To determine the pressure that gives FeNi3Si2 (P-3m1) a lattice parameter c of 4.92 Å (within 0.01 Å), I performed calculations with PBE in VASP 6.6.1. Calculations are available only at the following settings: 0, 3, 6 and 12 GPa.

The run at 0 GPa, with which I began, gives 5.00 Å. It is known that pressure usually shortens the lattice parameters. With the current value too high, this points me towards 3 GPa, where the result is 4.97 Å. The straight line through the previous two results meets the target near 8.0 GPa. I chose 6 GPa as the closest setting and obtained 4.95 Å. From the last two runs, a linear estimate puts the target at roughly 10.5 GPa. At 12 GPa, the nearest available setting, the result is 4.90 Å. Since the results for 6 GPa and 12 GPa enclose the target of 4.92 Å and no setting lies between these two, the search cannot go further, although neither result is within the tolerance. A linear estimate puts the target at about 9.6 GPa. The best available setting is 12 GPa, with 4.90 Å.

I summarise the runs of this section in the table below, keeping the order in which they were done.

```
pressure (GPa)  c (Å)
0                5.00
3                4.97
6                4.95
12               4.90
```